### Finding the biaxial strain in the (001) plane that gives La2TaAsO8 (Cm) the density we want

Our goal here is a density of 7.310 g/cm³ for La2TaAsO8 (Cm), within 0.007 g/cm³. We vary the biaxial strain in the (001) plane and calculate each setting with PBEsol in VASP 6.6.1. The settings we can actually compute are -3, -2, -1 and 0 %, and that is the full list.

Running first at 0 %, we get 7.217 g/cm³. Right now we are too low. Here the physics helps: stretching a crystal usually lowers its density. That points us to -2 %, which gives 7.307 g/cm³. This one lands close enough to 7.310 g/cm³, inside the tolerance, and the search ends.